Screening crystals of three elements by minimum direct gap

Among 15 crystals of three elements, I look for one with a minimum direct gap of 3.8 eV, allowing 0.1 eV either way. Each candidate is calculated separately with LDA in GPAW. The following table lists the mean nearest-neighbour distance for every candidate, as known from earlier calculations.

| candidate | mean nearest-neighbour distance (Å) |
|---|---|
| TiSi4C5 (R3m) | 1.889 |
| ZnBeS2 (P-4m2) | 2.150 |
| BaLiAs (P-6m2) | 2.844 |
| MgSiO3 (R-3c) | 1.684 |
| Y5GaN6 (P-6m2) | 2.228 |
| LaScO3 (P3m1) | 2.159 |
| NbCu3Se4 (P-43m) | 2.405 |
| InB3N4 (P-43m) | 1.690 |
| Al3SbAs2 (I-4m2) | 2.487 |
| ScInO3 (P6_3/mmc) | 2.056 |
| ZrTiO4 (Cmmm) | 1.969 |
| AlGa3P4 (P-4m2) | 2.352 |
| TaAgO3 (R-3c) | 2.042 |
| CsLaS2 (R-3m) | 3.014 |
| PbTiO3 (R3m) | 1.981 |

Within crystals of three elements, the earlier data show that a larger mean nearest-neighbour distance usually means a smaller minimum direct gap. This guides which crystal I look at next. The first candidate is TaAgO3. Its minimum direct gap comes out as 1.7 eV. Too low, so the next candidate should have a smaller mean nearest-neighbour distance. I pick MgSiO3, with 1.684 Å, which gives 3.9 eV. With this crystal I have found the one with 3.8 eV, after two runs in all.